Calculations with LDA in CP2K are run on 9 films that contain mercury, one after the other, until one has an electron affinity of 1.92 eV within 0.04 eV. The crystal structures were relaxed beforehand with PBE.

The following table gives the band gap of every candidate. The values come from earlier calculations.

```
candidate            crystal structure    film  band gap (eV)
ZnHg4S5(11-20)                     R3m   8.3 Å          0.884
Zn2Hg2TeSe2S(11-20)                R3m  10.7 Å          0.762
Cs2HgO2(110)                    I4/mmm  12.8 Å          1.898
ZnCd2Hg2Te5(11-20)                 R3m   9.3 Å          1.058
Cu2HgI4(101)                     I-42m   5.6 Å          1.288
ZnCdHgS3(11-20)                   P3m1   4.1 Å          1.872
MgHg2Te2Se(100)                  I-4m2   4.6 Å          1.284
ZnHg4Te5(100)                    I-4m2   4.6 Å          1.499
Cd4HgS5(11-20)                     R3m   8.4 Å          1.287
```

Among films that contain mercury, earlier results link a larger band gap to a smaller electron affinity in most cases. We use this to choose.

The search begins with Cu2HgI4(101). The calculated electron affinity is 4.25 eV.

The result exceeds the target. We move to ZnCdHgS3(11-20), with a larger band gap of 1.872 eV, and get 4.20 eV.

The value is above the target, so we pick a larger band gap. Cs2HgO2(110) has 1.898 eV and gives 1.93 eV.

This meets the target of 1.92 eV. The search ends here.